Which of 10 crystals of space group P-4m2 has a density of 7.920 g/cm³, within 0.400 g/cm³? The density is calculated for one candidate at a time with MACE-MPA-0 in MACE.

The mean atomic mass of each candidate is already known:

| candidate | mean atomic mass (u) |
|---|---|
| Zr3SiO8 | 35.81 |
| Al2SbP | 51.67 |
| FeNi3Pt4 | 126.53 |
| La2MnFeSn2 | 104.34 |
| Hg2TeS | 140.21 |
| Sc2PdPtSb2 | 105.82 |
| Ba2PbP2 | 108.76 |
| ZrNbSi2O8 | 30.69 |
| SiGe3 | 61.49 |
| Mn2Co3Pt3 | 108.99 |

The choice follows a trend from earlier results for crystals of space group P-4m2: where the mean atomic mass is higher, the density is mostly higher as well.

For Mn2Co3Pt3, the first candidate, the calculated density is 13.409 g/cm³.

The last result is above the target, so Al2SbP follows, whose mean atomic mass of 51.67 u is lower. It yields 3.467 g/cm³.

Since the value falls short of the target, we pick Sc2PdPtSb2, with a higher mean atomic mass of 105.82 u. Its result is 8.148 g/cm³.

That matches the target of 7.920 g/cm³, and the search among the crystals stops here.